Using the unnamed code with PBEsol, we go through 16 crystals of two elements, one at a time, to find a bulk modulus of 40 GPa within 10 GPa.

Earlier work has given us the shortest interatomic distance for all candidates, shown in the following table.

```
candidate            shortest distance (Å)
WP (Pnma)                            2.456
CoGe (P2_13)                         2.359
TaRu (P4/mmm)                        2.728
ScPd (CsCl type)                     2.829
Ta2N (P-3m1)                         2.145
ZrSi2 (Cmcm)                         2.412
TeO2 (P4_12_12)                      1.911
AuSb2 (Pa-3)                         2.767
In2Bi (P6_3/mmc)                     3.148
K2S (antifluorite)                   3.177
Nb3Al (Pm-3n)                        2.572
ZrN (rock salt)                      2.276
K2Te (antifluorite)                  3.503
RuB2 (Pmmn)                          1.815
CrGe (P2_13)                         2.379
ZrRu (CsCl type)                     2.799
```

For crystals of two elements, earlier results suggest a simple guide: a larger shortest interatomic distance usually comes with a lower bulk modulus.

1. The search begins with Nb3Al, which gives 171 GPa.
2. With the result above the target, the next choice is K2S, which has a larger shortest interatomic distance of 3.177 Å. Its result is 20 GPa.
3. From a straight line through the last two points, the target should sit at a shortest interatomic distance of about 3.097 Å. In2Bi, at 3.148 Å, is the closest one left and gives 46 GPa.

That lies close enough to 40 GPa, so this is the crystal the search was meant to find.